Ba2HfTiO6 (Pmm2): determination of the biaxial strain in the (001) plane that yields a target mean nearest-neighbour distance

The target is a mean nearest-neighbour distance of 2.1472 Å for Ba2HfTiO6 (Pmm2), with an accepted deviation of 0.0020 Å. The required biaxial strain in the (001) plane is found from a series of MACE-MPA-0 calculations in MACE. Runs are possible at the following settings only: -2, -1, 0, +1 and +2 %.

The search is started at 0 %, where 2.1564 Å is found. The value obtained so far is too high. Since stretching a crystal usually moves its atoms apart, the next run is made with -2 %, which gives 2.1345 Å. From a linear estimate based on the last two results, the target is expected near -0.8 %. The closest setting that can be used is -1 %, where 2.1472 Å is obtained. This is within the tolerance around the target of 2.1472 Å, and the search is ended after three runs.